At what biaxial strain in the (001) plane does the mean nearest-neighbour distance of BaTi2O5 (C2/m) come to 1.997 Å, within 0.002 Å? This is settled by calculations with VASP using PBE. Because runs can be performed only at -3, -1.5, 0, +1.5 and +3 %, the discussion that follows is confined to these settings.

The first run, at 0 %, gives 1.989 Å. The result so far was too low, and since stretching a crystal usually moves its atoms apart, the next run used +1.5 %, which gave 1.997 Å. This lies within the tolerance, and the search ended there.